At what thickness of a film with (110) faces does the minimum direct gap of ZnTe (zinc blende) reach 1.732 eV, to within 0.020 eV? We answer this with calculations using PBEsol in the unnamed plane-wave code. The runs are restricted to 6.4, 10.7, 15 and 19.3 Å, and no other settings can be used.

The first run, at 19.3 Å, gives 1.524 eV.

At the extreme setting the value is too low. With no setting further out to try, the search has to continue on the opposite side, and 10.7 Å is the next candidate. Its result is 1.723 eV. With 1.723 eV at 10.7 Å, the target is met, after two runs in all.